This section identifies which of 15 crystals of space group P-4m2 that contain arsenic has a bulk modulus of 44.52 GPa, within 2.00 GPa. The bulk modulus is calculated for one candidate at a time with MACE-MPA-0 in MACE 0.3.16. Earlier calculations give the mean nearest-neighbour distance of each candidate, as listed in the following table.

```
candidate    mean nearest-neighbour distance (Å)
GaInAs2                                    2.577
In4SbAsP2                                  2.646
Na2MnCoAs2                                 2.601
B2AsP                                      2.004
Al2BiAs                                    2.575
Ga3CuAs2Se2                                2.456
In2SbAs                                    2.757
Ga2AsP                                     2.417
Ga6BiSbAs4                                 2.542
LiGa3As2Se2                                2.486
GaAlAs2                                    2.478
Al2AsP                                     2.409
In2AsP                                     2.616
Ga2SbAs                                    2.559
Al4Bi2SbAs                                 2.651
```

In earlier work on crystals of space group P-4m2 that contain arsenic, crystals with a larger mean nearest-neighbour distance were mostly found to have a lower bulk modulus. The search uses this tendency to select candidates.

The first candidate is Al2BiAs, with a bulk modulus of 51.12 GPa.

The value lies above the target. The search therefore moves to In2AsP, with a larger mean nearest-neighbour distance of 2.616 Å, and obtains 60.94 GPa.

The result for In2AsP moved away from the target, contrary to the rule of thumb, so the mean nearest-neighbour distance does not determine the outcome alone. The search continues. Since the result is too high, In2SbAs is chosen next for its larger mean nearest-neighbour distance (2.757 Å). Its calculation yields 45.37 GPa.

With its result inside the tolerance, this crystal is the one sought, and no further candidates are examined.